**Searching crystals of space group R3m for a target band gap**

The aim is to find, among 10 crystals of space group R3m, one whose band gap is 1.9 eV within 0.1 eV. Candidates are done one at a time, with LDA in Quantum ESPRESSO. Before these calculations, all crystal structures had been relaxed with PBEsol.

The mean atomic mass of each candidate is already known:

| candidate | mean atomic mass (u) |
|---|---|
| NiCuRu2 | 81.09 |
| AlFeAs2Se6 | 70.65 |
| ZnInPS | 60.81 |
| Al2AsP | 39.96 |
| HfSiC2 | 57.65 |
| SrTiO3 | 36.70 |
| AlGaIn2N4 | 47.80 |
| Y2Hf3PC4 | 79.23 |
| HfSiCN | 58.15 |
| Cd4TeSeS2 | 90.04 |

Earlier results on crystals of space group R3m give a trend. Where the mean atomic mass is higher, the band gap is mostly smaller. The choice of candidate follows it. The first candidate is NiCuRu2. Its band gap comes out at 0.0 eV. The result is below the target, so a crystal with a lower mean atomic mass comes next. This is SrTiO3, with 36.70 u. Its result is 1.9 eV. Its value meets the target of 1.9 eV. This is the crystal that was looked for.